**The net spin moment per atom of crystals of space group P2/m and the choice of one crystal to match a target**

We searched among 12 crystals of space group P2/m for one with a net spin moment per atom of 0.26 μB, within 0.02 μB, calculating the net spin moment per atom of one candidate at a time with rVV10 in the unnamed plane-wave code. From earlier calculations, the mean nearest-neighbour distance was available for all candidates, as shown here.

\begin{tabular}{lr}
\hline
candidate & mean nearest-neighbour distance (Å) \\
\hline
TiV3O8 & 1.928 \\
MnFeH4O4 & 1.218 \\
TiFeTe4 & 2.686 \\
VSnAs2Cl2 & 2.484 \\
Zr2MoSnTe8 & 2.871 \\
PtMoSe4 & 2.576 \\
CrPtS4 & 2.400 \\
CrCuBr4 & 2.572 \\
HfMoTe2Se2 & 2.706 \\
VSnSe4 & 2.584 \\
FeNiH4O4 & 1.206 \\
TiTa3O8 & 2.015 \\
\hline
\end{tabular}

For crystals of space group P2/m, earlier results indicated that a larger mean nearest-neighbour distance mostly went with a smaller net spin moment per atom. We used this to choose among the candidates. For the first candidate, VSnSe4, the calculation gave 0.00 μB. The value lay below the target, so the search moved to a smaller mean nearest-neighbour distance. For TiV3O8, with 1.928 Å, the calculation gave 0.25 μB. This crystal fell within the tolerance, so the search was complete after two runs.